**Finding a crystal with a given band gap among crystals that contain chlorine**

The question here is which of 12 crystals that contain chlorine has a band gap of 4.74 eV, within 0.20 eV. The band gap is calculated with PBE in Quantum ESPRESSO, one candidate at a time.

Earlier calculations give the formation energy for every candidate, as shown in the following table.

```
candidate	formation energy (eV/atom)
K2HCl (R-3m)	-1.086
CsCuCl3 (cubic perovskite)	-1.129
Li4AgCl5 (R-3m)	-1.571
KCl (CsCl type)	-1.920
K2ReICl5 (I4mm)	-1.216
Cs2BaPbCl6 (P4/mmm)	-1.939
KPb2PCl2 (P-6m2)	-0.939
KLiICl (R3m)	-1.611
K2HfCl6 (Fm-3m)	-2.014
Na3BrCl2 (P-6m2)	-1.740
Ga7CCl12 (R-3)	-0.657
KNaLi2I2Cl2 (R3m)	-1.574
```

The choice is guided by what earlier results show for crystals that contain chlorine: where the formation energy is higher, the band gap is mostly smaller.

1. The first candidate is KNaLi2I2Cl2, whose band gap comes out at 3.43 eV.
2. The value lies below the target. The next candidate, KCl, has a lower formation energy of -1.920 eV/atom and yields 4.86 eV.

This is the crystal we were looking for, and the search ends here.